## Crystals of three elements selected by their longitudinal speed of sound

The aim is to find, among 9 crystals of three elements, a crystal with a longitudinal speed of sound of 5.481 km/s, allowing 0.100 km/s. Calculations with PBEsol+D3(BJ) in VASP are done for one candidate after another. As a starting point, the following table gives the mean nearest-neighbour distance of each candidate, taken from earlier calculations.

```json
[
  {"candidate": "Al4As3P", "structure": "P-43m", "mean nearest-neighbour distance (Å)": 2.39},
  {"candidate": "Ga4SbAs3", "structure": "P-43m", "mean nearest-neighbour distance (Å)": 2.46},
  {"candidate": "Sr3BiP", "structure": "Pm-3m", "mean nearest-neighbour distance (Å)": 3.04},
  {"candidate": "InCuSe2", "structure": "P-4m2", "mean nearest-neighbour distance (Å)": 2.43},
  {"candidate": "Sr3BiN", "structure": "Pm-3m", "mean nearest-neighbour distance (Å)": 2.77},
  {"candidate": "In4SbAs3", "structure": "P-43m", "mean nearest-neighbour distance (Å)": 2.64},
  {"candidate": "CuInS2", "structure": "P-4m2", "mean nearest-neighbour distance (Å)": 2.31},
  {"candidate": "Sr3BiAs", "structure": "Pm-3m", "mean nearest-neighbour distance (Å)": 3.09},
  {"candidate": "ZnBeS2", "structure": "P-4m2", "mean nearest-neighbour distance (Å)": 2.15}
]
```

Within crystals of three elements, earlier results link a larger mean nearest-neighbour distance to a lower longitudinal speed of sound in most cases, which offers a guide for the search.

The first candidate is Ga4SbAs3, and its longitudinal speed of sound comes out as 4.723 km/s.

Being below the target, this result leads us to CuInS2, which has a smaller mean nearest-neighbour distance of 2.31 Å. The calculation returns 4.836 km/s.

This is too low, so a crystal with a smaller mean nearest-neighbour distance is chosen next: ZnBeS2, with a mean nearest-neighbour distance of 2.15 Å. It gives 6.597 km/s.

The search can be summarised briefly. Its guiding rule and the values found so far indicate a mean nearest-neighbour distance between 2.15 Å and 2.31 Å for the wanted crystal. No candidate left to try has a value in that window, and so the search concludes without a result. Across the three runs, the value nearest the mark was 4.836 km/s, obtained for CuInS2.